Which of these 11 crystals that contain zinc comes to a shear modulus of 17.8 GPa within 2.0 GPa? Candidates are taken one at a time, with SevenNet-0 calculations in SevenNet. The mean nearest-neighbour distance of each candidate is known from earlier calculations:

```
candidate,mean nearest-neighbour distance (Å)
ZrZn2 (cubic Laves),2.77
Zn4SiGeO8 (I-4),1.79
ZnHgTeS (R3m),2.57
ZnSiO3 (Ibam),1.70
TiMnZnO4 (Imma),2.01
Zn2Hg2Te3Se (Pm),2.65
ZnCd2HgS4 (P1),2.47
ZnAg2GeS4 (I-42m),2.36
ZnCd4O5 (R-3m),2.33
Ba2Ca2Zn3HgO8 (P4/mmm),2.17
ZnSiO3 (C2/m),1.78
```

The choice is steered by earlier results for crystals that contain zinc, in which mean nearest-neighbour distance and shear modulus mostly move in opposite directions, a larger mean nearest-neighbour distance going with a lower shear modulus.

The first candidate is ZnSiO3 (C2/m), and its shear modulus comes out as 50.9 GPa. Above target, hence a candidate with a larger mean nearest-neighbour distance: Zn2Hg2Te3Se, with 2.65 Å, giving 11.7 GPa. Linear estimate from the last two results: a mean nearest-neighbour distance of about 2.51 Å. The closest remaining candidate is ZnCd2HgS4, at 2.47 Å, which gives 16.8 GPa. That is the one. Three runs in all.